Selecting a crystal with a set minimum direct gap from crystals that contain gallium

Which of 12 crystals that contain gallium has a minimum direct gap of 3.3 eV, within 0.1 eV? Candidates are calculated one at a time with PBE in Quantum ESPRESSO. All calculations use structures relaxed earlier with PBEsol.

Each candidate is listed with its known mean atomic mass:

\begin{tabular}{lr}
\hline
candidate & mean atomic mass (u) \\
\hline
LaGaO3 (R-3c) & 51.3 \\
Rb2GaAuF6 (Fm-3m) & 55.2 \\
MgGaInO4 (R3m) & 39.0 \\
Al2GaInS6 (P-3m1) & 43.1 \\
Al2GaN3 (Cm) & 27.6 \\
GaBAs2 (P-4m2) & 57.6 \\
CaZrGa2O6 (R32) & 36.7 \\
GaIn2BN4 (P3m1) & 45.8 \\
GaAlSb2 (Cm) & 85.1 \\
Zr2GaAuO6 (Pmm2) & 54.5 \\
Ga3AlN4 (R3m) & 36.5 \\
Ga2InAsP2 (I-4m2) & 65.2 \\
\hline
\end{tabular}

For crystals that contain gallium, the minimum direct gap is mostly smaller where the mean atomic mass is higher, according to earlier results. The next candidate is chosen on this basis.

Rb2GaAuF6 comes first and gives 0.6 eV. Too low. A candidate with a lower mean atomic mass is next, Al2GaN3 (27.6 u), which gives 3.3 eV. This is the crystal being looked for. The search ends after two runs.